## Screening crystals that contain selenium by Debye temperature

We searched 13 crystals that contain selenium for a Debye temperature of 212.4 K (tolerance 7.0 K), calculating one candidate after another with PET-OMAD-S in UPET. For each candidate, the volume per atom from earlier calculations is as follows:

```
candidate	volume per atom (Å³)
Li2AlGaSe4 (I-4)	22.9
Zr3TeSe3S2 (R3)	25.0
FeSe2 (Pa-3)	15.3
Mg5Se4S (I-4m2)	25.4
Mg6Te3Se2S (Pm)	28.8
AlGaSeS2 (Cm)	19.8
Cd2TeSe (Cm)	31.1
Zn5CdTe3Se3 (Cm)	26.1
MgZn2Se3 (I-4m2)	23.6
TeSe (C2)	27.8
Mg2HgTe2Se (I-4m2)	31.2
ZnCd2Se3 (P3m1)	26.2
AlInTl2Se4 (I-42m)	26.3
```

The choice is guided by earlier results for crystals that contain selenium: in these, a larger volume per atom usually comes with a lower Debye temperature. We began with Mg2HgTe2Se, which gives 153.4 K. Below the target, hence a smaller volume per atom: TeSe, with 27.8 Å³, gives 214.6 K. That identifies the crystal sought, and no further candidates are needed.